This example searches among 11 films with (110) faces. The goal is an ionisation energy of 6.71 eV, within 0.08 eV. Each run calculates one candidate with HSE03 in VASP. All structures were first relaxed. This was done with PBE.

Start with what is known. Earlier calculations give the following band gaps for the candidates.

| candidate | crystal structure | film | band gap (eV) |
|---|---|---|---|
| Ga2SbP(110) | Pmn2_1 | 10.7 Å | 1.347 |
| Rb2KScH6(110) | Fm-3m | 13.0 Å | 3.721 |
| ZnGeP2(110) | I-42d | 5.8 Å | 0.737 |
| CdBiS2Br(110) | C2/m | 7.8 Å | 2.666 |
| GePbSe2(110) | P4/mmm | 11.9 Å | 1.227 |
| MgO(110) | rock salt | 16.5 Å | 3.228 |
| AlN(110) | zinc blende | 9.3 Å | 3.538 |
| CsRbClF(110) | P4mm | 9.5 Å | 5.606 |
| Sb4Te3Se3(110) | C2/m | 14.0 Å | 0.868 |
| YScN2(110) | P4/mmm | 4.7 Å | 1.244 |
| GaSb(110) | zinc blende | 17.6 Å | 0.849 |

To choose, we look at earlier results for films with (110) faces. There, a higher ionisation energy mostly goes with a larger band gap.

The search begins with GaSb(110), which gives 4.74 eV. The value falls short of the target. Next is Rb2KScH6(110), with a larger band gap, namely 3.721 eV. The calculation gives 5.23 eV. The value is below the target. The next candidate should have a larger band gap. We take CsRbClF(110), whose band gap is 5.606 eV. The result is 6.66 eV. The search ends here, since this crystal is the one we looked for.